# Selecting from crystals of space group P2_1/m that contain sulfur by band gap

Using VASP with r2SCAN, we screen 9 crystals of space group P2_1/m that contain sulfur one by one for a band gap of 4.07 eV within 0.20 eV. Before these calculations, each structure was relaxed with PBEsol. The mean atomic mass, already known, is listed for each candidate:

| candidate | mean atomic mass (u) |
|---|---|
| ZrHfS4 | 66.33 |
| MgCd3S4 | 61.22 |
| In2BiSbSe2S2 | 97.81 |
| Sn2SeS | 87.11 |
| BaCSNCl | 46.17 |
| KHS | 24.06 |
| ZrTiS4 | 44.56 |
| SbSI | 93.57 |
| Mo2SbS2 | 75.56 |

The choice is guided by earlier results for crystals of space group P2_1/m that contain sulfur: those with a higher mean atomic mass mostly have a smaller band gap.

In2BiSbSe2S2 is tried first, with a band gap of 0.00 eV. The value is too low. KHS, with a lower mean atomic mass (24.06 u), gives 3.98 eV. This crystal is the one sought, and the search ends.